For SiGe4 (Imma), the biaxial strain in the (010) plane is adjusted until the calculated mean nearest-neighbour distance lies within 0.002 Å of 2.388 Å. All runs use Tersoff in LAMMPS 22 Jul 2025. Only the settings -2.25, -1.5, -0.75 and 0 % can be computed.

At 0 % the calculation yields 2.422 Å. It is known that stretching a crystal usually moves its atoms apart. With the present value too high, the next run uses -1.5 % and gives 2.400 Å. From the last two runs a linear estimate gives about -2.32 %, so the next run is at -2.25 %, the nearest setting to it. It returns 2.388 Å. The tolerance is met, and no further runs are needed. The search took three runs.